Problem: at which pressure does the Fermi velocity of HgTe (rock salt) reach 8.535 ×10⁵ m/s, within 0.040 ×10⁵ m/s? Calculations with TASK in VASP answer this. All structures come from an earlier relaxation with r2SCAN, a different method. The setting must be one of 0, 1, 2, 3 and 4 GPa, as no other runs are possible.

To begin, 2 GPa is tried, giving 8.218 ×10⁵ m/s. Too low so far. A second run at 1 GPa, needed to see the direction, gives 7.997 ×10⁵ m/s. Drawing a straight line through the last two results puts the target at about 3.4 GPa, so 3 GPa is run next and gives 8.440 ×10⁵ m/s. Right direction, too short a step: 4 GPa is tried next and gives 8.646 ×10⁵ m/s. As the target of 8.535 ×10⁵ m/s sits between the results of the neighbouring settings 3 GPa and 4 GPa and neither is within the tolerance, no setting fits. 3 GPa is the closer of the two, at 8.440 ×10⁵ m/s. Drawing a straight line between the two results, the target would be met at about 3.5 GPa.